Setting the density of NiSb2O6 (P-31m) by pressure

This memo tracks a search on NiSb2O6 (P-31m). The pressure is varied until the density is 6.520 g/cm³ within 0.010 g/cm³. All runs use r2SCAN in the unnamed code. Runs are possible at 0, 1.5, 3, 4.5 and 6 GPa only.

At 0 GPa, the first calculation gives 6.457 g/cm³. It is known that pressure raises the density. The value is too low, so 3 GPa is the next setting. It gives 6.590 g/cm³. The last two points, joined by a straight line, hit the target near 1.4 GPa. Next run: 1.5 GPa. Result: 6.525 g/cm³. The target was 6.520 g/cm³. This result is within the tolerance, so the search stops.